Finding the biaxial strain in the (110) plane that gives HoAs (rock salt) a chosen volume per atom

Our question: at what biaxial strain in the (110) plane does the volume per atom of HoAs (rock salt) reach 24.555 Å³, within 0.100 Å³? We answer it with PBEsol calculations in VASP. We can only run the calculation at a fixed set of settings. These are -3, -1.5, 0, +1.5 and +3 %.

We start at +1.5 %. The result is 24.055 Å³. We are too low at the moment. Recall that stretching a crystal usually gives it more volume. This points us to +3 %, which gives 24.489 Å³. This is close enough to the target of 24.555 Å³. We stop here.